## Selection from arsenic-doped crystals by substitution energy

Calculations with PBE in VASP were performed for one candidate at a time, to identify which of 12 arsenic-doped crystals has a substitution energy of 1.751 eV within 0.200 eV. For each candidate, the change in volume per atom is available from earlier calculations and is given in the following table.

| candidate | crystal structure | defect | change in volume (%) |
|---|---|---|---|
| Ga3AlN4 | P3m1 | As-doped, cell of 32 atoms | 5.2 |
| Li5CuSO2 | P4/mmm | As-doped, cell of 36 atoms | 1.6 |
| Cd2TeSe | P-4m2 | As-doped, cell of 32 atoms | -0.3 |
| AlGa3Sb4 | P3m1 | As-doped, cell of 32 atoms | -1.4 |
| PdPtSi | half-Heusler | As-doped, cell of 24 atoms | 1.4 |
| Li3PO4 | Pmn2_1 | As-doped, cell of 32 atoms | 2.3 |
| Si4GeC3 | P-43m | As-doped, cell of 32 atoms | -0.6 |
| Zn6SeS5 | P3m1 | As-doped, cell of 48 atoms | 0.7 |
| W3Si5Ge | Imm2 | As-doped, cell of 27 atoms | 1.0 |
| PtIrSi2 | Pmn2_1 | As-doped, cell of 32 atoms | 0.8 |
| Ba3Zn3P2TeO14 | P321 | As-doped, cell of 46 atoms | 1.3 |
| LaClO | P4/nmm | As-doped, cell of 24 atoms | 7.2 |

Among arsenic-doped crystals, a larger change in volume per atom has mostly gone with a higher substitution energy in earlier results, and the selection was made accordingly. Starting with As-doped Zn6SeS5, the substitution energy comes out as 2.367 eV. To lower the result, a candidate with a smaller change in volume per atom was selected: As-doped Cd2TeSe, with -0.3 %. It gives 1.776 eV. With this result within the tolerance, the search is complete. It required two runs.